Strain along [111] under uniaxial stress required for a given minimum direct gap in BP (zinc blende)

At which strain along [111] under uniaxial stress does the minimum direct gap of BP (zinc blende) reach 3.081 eV, within 0.020 eV? This is determined by calculations with PBE in Elk 10.4.9. The calculations used structures previously relaxed with PBEsol. No settings other than -3, -2, -1 and 0 % can be run.

Run 1, at 0 %: 3.427 eV. Since the first run, at the outermost setting, came out too high, the search is confined to the settings on one side of it. The next run, at -1 %, gave 3.312 eV. A straight line through the last two runs reaches the target at about -3.0 %. The nearest available setting, -3 %, gives 3.075 eV. The result lies within the tolerance of the target, so the search was ended after three runs.